For Ge2Sn2Te3S (Cm), the question is which biaxial strain in the (010) plane gives a minimum direct gap of 0.46 eV, within 0.01 eV. Calculations with LDA, run in CP2K, are used to answer it. All structures were first relaxed with PBE. Only then were the listed properties calculated, with a different method. For this question, results exist at -2, -1, 0, +1 and +2 % only.

The first run, at 0 %, gives 0.51 eV.

Too high so far. A second point is needed to see the direction, and the run at −2 % gives 0.39 eV.

A straight line through the last two runs reaches the target at about −0.8 %. The nearest available setting is −1 %, which gives 0.46 eV.

This is close enough to 0.46 eV to stop, after three runs in total.

The complete set of runs described here is given in the table that follows, in chronological order.

| strain (%) | minimum direct gap (eV) |
|---|---|
| 0 | 0.51 |
| −2 | 0.39 |
| −1 | 0.46 |